**Setting the mean nearest-neighbour distance of NaF (rock salt) by varying the share of Na replaced by K**

At which share of Na replaced by K does the mean nearest-neighbour distance of NaF (rock salt) reach 2.65 Å, within 0.02 Å? Calculations with PET-MAD-S 1.6 in UPET answer this. Runs can only be done at 0, 25, 50, 75 and 100 %. Nothing in between is available.

At 0 %, the first calculation yields 2.30 Å. Run 1 was at an end of the available range. The value was too low. The search continues on the one remaining side. Setting 25 % gives 2.43 Å. A straight line through the last two runs reaches the target at about 67 %. The nearest available setting is 75 %, which gives 2.60 Å. From a linear estimate through the last two points, the target lies near 90 %. The closest available setting, 100 %, yields 2.66 Å. That is close enough to the target of 2.65 Å, so the search stops here after four runs.